Searching copper-doped crystals for a target substitution energy

Which of these 11 copper-doped crystals has a substitution energy of 2.45 eV, within 0.09 eV? The substitution energy is calculated for one candidate at a time with PET-OMat-S in UPET 0.3.1. From earlier calculations, we already know the distance to the site's neighbours of every candidate. The table lists them.

```
candidate  crystal structure                                                               defect  mean distance to neighbours (Å)
CdSO4                 Pmn2_1                                           Cu-doped, cell of 24 atoms                           2.2390
Zn3Cd2S5                 R3m                                           Cu-doped, cell of 30 atoms                           2.3514
CdAg2SiS4             Pmn2_1                                           Cu-doped, cell of 32 atoms                           2.3550
Ta                       bcc                                           Cu-doped, cell of 32 atoms                           2.8253
Zn3CdO4                   Pm                                           Cu-doped, cell of 32 atoms                           2.0260
CoNiSi4                 R-3m                                           Cu-doped, cell of 24 atoms                           2.3986
CdHg2Te3                  C2                                           Cu-doped, cell of 24 atoms                           2.5445
KMn2As2               I4/mmm                                           Cu-doped, cell of 25 atoms                           2.4541
SrZn2Sb2               P-3m1                                           Cu-doped, cell of 30 atoms                           2.7153
Al2CoRu              Heusler                                           Cu-doped, cell of 32 atoms                           2.5701
NbRu3                 P4/mmm  Cu-doped, −1.6% biaxial strain in the (001) plane, cell of 32 atoms                           2.7348
```

Earlier results for copper-doped crystals show that those with a larger distance to the site's neighbours mostly have a lower substitution energy. We use this to choose the next candidate. For Cu-doped Ta, the first candidate, the calculation gives 0.64 eV. That is too low, so next is a crystal with a smaller distance to the site's neighbours. This is Cu-doped Zn3Cd2S5, at 2.3514 Å, and it gives 1.58 eV. The result is too low. We move to Cu-doped Zn3CdO4, whose distance to the site's neighbours is smaller at 2.0260 Å, and get 2.50 eV. This is the crystal we were looking for, so the search stops here.